Finding a crystal with the wanted volume per atom among crystals that contain oxygen

Out of 16 crystals that contain oxygen, I wanted one whose volume per atom came to 16.8 Å³ within 0.3 Å³. I ran PBE+SOC calculations in SIESTA, one candidate after another. For every candidate the mean atomic mass was already available, as listed below.

| candidate | structure | mean atomic mass (u) |
|---|---|---|
| SrTiO3 | Amm2 | 36.70 |
| MgO | rock salt | 20.15 |
| SrTiO3 | R3m | 36.70 |
| BaO | NiAs type | 76.66 |
| BaTiO3 | P4mm | 46.64 |
| CdO | wurtzite | 64.20 |
| Li2O | Pn-3m | 9.96 |
| BaTiO3 | R3m | 46.64 |
| ZnO | zinc blende | 40.69 |
| K2HgO2 | I4/mmm | 62.16 |
| Ag2O | Pn-3m | 77.25 |
| SrTiO3 | P4mm | 36.70 |
| BaZrO3 | cubic perovskite | 55.31 |
| SrO | rock salt | 51.81 |
| SrTiO3 | cubic perovskite | 36.70 |
| ZnO | wurtzite | 40.69 |

Among crystals that contain oxygen, earlier results showed mean atomic mass and volume per atom mostly rising together: a higher mean atomic mass usually meant a larger volume per atom. This guided the choice. My first pick was MgO, with a result of 9.8 Å³. Too low, so I moved to a higher mean atomic mass and tried BaZrO3, whose mean atomic mass is 55.31 u. The result was 15.2 Å³. From a linear estimate based on the last two results, the target corresponded to a mean atomic mass of roughly 65.73 u. The closest remaining candidate was CdO, at 64.20 u, which gave 17.0 Å³. That was within the tolerance of the target, so this crystal was the one I was looking for.